The question addressed here is which biaxial strain in the (0001) plane gives Hf2SN2 (P6_3/mmc) a mean nearest-neighbour distance of 2.17 Å, with a tolerance of 0.01 Å. The answer is obtained from PBEsol calculations in VASP 6.6.1. Runs can be carried out at -4.5, -3, -1.5 and 0 % only.

At 0 %, the starting point, the calculation returns 2.23 Å. With the value too high, the relation that stretching a crystal usually moves its atoms apart determines the side on which to continue. The run at -3 % returns 2.19 Å. A linear estimate based on the last two results places the target near -4.5 %. The run is made at the closest available setting, -4.5 %, and yields 2.17 Å. The result matches the target within the tolerance, and the workflow stops after three runs.